This search uses LDA in VASP 6.6.1 to find out at which strain along [100] under uniaxial stress the mean nearest-neighbour distance of Al2Ga3P5 (Cm) comes to 2.334 Å, within 0.001 Å. For this, the options are -3, -2, -1 and 0 %, with nothing outside that list.

First up is −2 %, giving 2.324 Å. The value so far is too low. Since stretching a crystal usually moves its atoms apart, the next run uses −1 %, which gives 2.333 Å. This is close enough to 2.334 Å, and the search ends.